The target is a density of 5.3 g/cm³, within 0.1 g/cm³. The candidates are 9 crystals of space group R32. They are calculated one after the other with PET-OMat-S in UPET. The table lists the mean atomic mass of each candidate, which is already known:

| candidate | mean atomic mass (u) |
|---|---|
| SrSc2NbO6 | 36.64 |
| HfFe2PbO6 | 59.34 |
| YSc2InO6 | 38.96 |
| V2Al3As3 | 50.95 |
| SrTiBi2O6 | 64.94 |
| LiAgOs2O6 | 59.13 |
| V2In3As3 | 83.89 |
| Ta2CuAgO6 | 62.93 |
| Ba2SrPt3Sb3 | 145.87 |

For crystals of space group R32, mean atomic mass and density mostly rise together in earlier results. A higher mean atomic mass thus points to a higher density. This rule is limited to crystals of space group R32.

The first candidate is YSc2InO6. Its density comes out at 5.1 g/cm³.

The result is below the target, so we pick a crystal with a higher mean atomic mass. This is V2Al3As3, with 50.95 u. It yields 5.3 g/cm³.

Its result lies within the tolerance of the target value, 5.3 g/cm³. This crystal is the one sought.